The search concerns MnFe2Ni5 (C222) and asks which biaxial strain in the (001) plane brings its maximum atomic spin moment to 2.68 μB, within 0.01 μB. The answer is obtained from LDA calculations in the unnamed code. Structural relaxation had been performed separately, with PBEsol, before the values reported here were computed. Calculations are available only at 0, +1, +2 and +3 %.

The first run, at +2 %, gives 2.76 μB. Since the result exceeds the target and the direction of the dependence is not yet known, a further run follows at +1 %. The result there is 2.68 μB. With this result inside the tolerance, the search is complete after two runs.